## Finding the strain along [001] under uniaxial stress that gives AlB2N3 (Cm) a chosen minimum direct gap

The task is to find the strain along [001] under uniaxial stress at which AlB2N3 (Cm) has a minimum direct gap of 3.19 eV, give or take 0.01 eV. We use PBE in CP2K and try one setting after another. Only -1, 0, +1 and +2 % are available as settings for the runs, and any answer must be chosen from among them.

Our first calculation, at +2 %, yields 3.35 eV.

Since the first run sat at the edge of the available settings and its value was too high, all remaining candidates lie on one side. Of these, 0 % comes next, and it gives 3.25 eV.

A straight line through the last two runs reaches the target at about -1.2 %. The nearest setting available is -1 %, and it gives 3.19 eV.

The result lies within the tolerance, which means the search is finished. Reaching 3.19 eV took three runs.

Before moving on, let us collect the runs we have just described in one table, keeping the order in which they were done.

| strain (%) | minimum direct gap (eV) |
|---|---|
| 2 | 3.35 |
| 0 | 3.25 |
| -1 | 3.19 |